# Matching a wanted band gap within crystals that contain sulfur

We search 10 crystals that contain sulfur for a band gap of 1.49 eV, allowing 0.03 eV. The band gap of each candidate is computed separately with rSCAN in GPAW. Structures used here come from earlier relaxations with HSE06. The known mean atomic mass of all candidates is listed in the following table.

| candidate | structure | mean atomic mass (u) |
|---|---|---|
| AlGa2Ag3S6 | P31c | 56.87 |
| Ba2Ca2BiSbS | I4mm | 102.52 |
| AlAgHg2S4 | I-42m | 83.03 |
| SrS3 | Aea2 | 45.95 |
| Sc2CuAgS4 | I-4 | 48.70 |
| GaCuS2 | I-42d | 49.35 |
| ScAgS2 | I-42d | 54.24 |
| SrAu2SiS4 | I222 | 79.74 |
| ScCuS2 | I-42d | 43.16 |
| AlAuHg2S4 | I-42m | 94.17 |

The choice is guided by earlier results for crystals that contain sulfur: where the mean atomic mass is higher, the band gap is mostly smaller. The first candidate is ScAgS2, and its band gap comes out as 2.05 eV. The result exceeds the target. We move to a higher mean atomic mass and take SrAu2SiS4 (79.74 u), which yields 1.48 eV. The result is close enough to 1.49 eV, and this crystal completes the search.